Which of 12 crystals that contain tantalum has a minimum direct gap of 4.99 eV, to within 0.10 eV? We calculate the minimum direct gap with GLLB-SC in GPAW 26.7.0, one candidate at a time. The atomic positions and cell shapes come from an earlier relaxation with PBEsol.

The table below lists the mean atomic mass of each candidate, which is already known.

| candidate | structure | mean atomic mass (u) |
|---|---|---|
| Sr2TaAlO6 | P4/mmm | 47.92 |
| TaAlO4 | P2/c | 45.32 |
| TaPb2AsO6 | Amm2 | 76.63 |
| Ta2O5 | Pmmn | 63.13 |
| TaPb2BiO6 | Amm2 | 90.03 |
| Ba2TaBiO6 | Fm-3m | 76.06 |
| LiTaO3 | R3c | 47.18 |
| Li2TaNbO6 | C2 | 38.37 |
| TaAlO4 | I4_1/amd | 45.32 |
| TaPb2BiO6 | C2/m | 90.03 |
| TaNO | C2/m | 70.32 |
| TaNbIn2O8 | P2 | 52.62 |

A useful guide comes from earlier results for crystals that contain tantalum. Those with a higher mean atomic mass mostly have a smaller minimum direct gap, so we pick candidates with this in mind. The search opens with TaPb2AsO6. Its minimum direct gap is 2.50 eV. Since we are below the target, we choose a crystal with a lower mean atomic mass. TaAlO4 (I4_1/amd), at 45.32 u, gives 6.51 eV. A straight line through the last two results puts the target at a mean atomic mass of about 57.19 u. Among the crystals left, TaNbIn2O8 comes nearest, with 52.62 u, and it gives 6.07 eV. By a straight-line estimate, we want a mean atomic mass of about 70.54 u. The remaining candidate closest to this is TaNO, at 70.32 u, and it gives 4.25 eV. The last two results, joined by a straight line, reach the target at a mean atomic mass of roughly 63.12 u. Ta2O5, with 63.13 u, is the nearest candidate left, and its result is 4.97 eV. That is close enough to the target of 4.99 eV, so this crystal is our answer.